Which of 10 crystals that contain sulfur has a minimum direct gap of 5.5 eV, within 0.1 eV? The minimum direct gap is calculated with LDA in VASP for one candidate at a time.

The table below lists the mean nearest-neighbour distance of every candidate, taken from earlier calculations.

| candidate | structure | mean nearest-neighbour distance (Å) |
|---|---|---|
| MgZn5S6 | P3m1 | 2.307 |
| Mg6ZnS7 | I-4m2 | 2.400 |
| ZnCd6S7 | I-4m2 | 2.460 |
| ZnPb2SeS2 | Cm | 2.482 |
| Cs2Mg3SN2 | P6/mmm | 2.468 |
| BeS | zinc blende | 2.080 |
| Pb4Te2SeS | R3m | 3.055 |
| ZnCu2GeS4 | I-4 | 2.247 |
| NaBiS2 | I4_1/amd | 2.783 |
| Zn4TeSe2S | Amm2 | 2.381 |

For crystals that contain sulfur, earlier results indicate that the mean nearest-neighbour distance and the minimum direct gap mostly move in opposite directions: a larger mean nearest-neighbour distance tends to accompany a smaller value of minimum direct gap. The choice of candidates follows this.

Starting with NaBiS2, the minimum direct gap is found to be 0.8 eV. The result lies below the target. The search therefore moves to BeS, whose mean nearest-neighbour distance is smaller at 2.080 Å, and obtains 5.5 eV. With a value of 5.5 eV, BeS meets the target of 5.5 eV. The search took two runs.